The pressure at which the maximum zone-centre phonon frequency without LO shift of Ba2SrO3 (P-3m1) reaches 404 cm⁻¹, within 1 cm⁻¹, is sought. It is determined by calculations with PBE in VASP 6.6.1. Calculations are available only at the settings 0, 1, 2, 3 and 4 GPa.

The first run, at 0 GPa, gives 392 cm⁻¹. At the outermost setting used in the first run, the value came out too low, which leaves only the settings on one side. Of these, 1 GPa is taken next and gives 398 cm⁻¹. A straight line through the last two runs reaches the target at about 2.0 GPa. The nearest available setting, 2 GPa, gives 404 cm⁻¹. The target of 404 cm⁻¹ is thus reached within the tolerance, and the search ends here.